Choosing the biaxial strain in the (0001) plane for a desired mean nearest-neighbour distance in TiMoGe2 (P-6m2)

Using LDA as run in GPAW 26.7.0, calculations are performed for TiMoGe2 (P-6m2) at several values of the biaxial strain in the (0001) plane until its mean nearest-neighbour distance lies within 0.0005 Å of 2.5995 Å. Only the settings 0, +0.8, +1.6 and +2.4 % are available for the runs.

The first calculation, at 0 %, gives 2.6022 Å. With the first run at an extreme setting and its value too high, all remaining choices lay on one side. Of these, +1.6 % was taken next. Its result was 2.5955 Å. By a linear estimate from the two most recent runs, the target lies at about +0.64 %. The calculation at the nearest available setting, +0.8 %, gives 2.5993 Å. This is close enough to the target to end the search, which took three runs in total.